Our aim was to tune the pressure until the band gap of H4CN2O (P-42_1m) came within 0.010 eV of 5.815 eV. All runs were done in the unnamed plane-wave code with r2SCAN+D3(BJ). The runs were limited to 0, 2, 4 and 6 GPa, so no other settings were available to us.

At 0 GPa, the result is 5.630 eV. The value from the first run, at the extreme setting, was too low. With only one direction left to go, we moved on to 4 GPa. This run gave 5.811 eV. With 5.811 eV at 4 GPa, the target is met. Altogether this took two runs.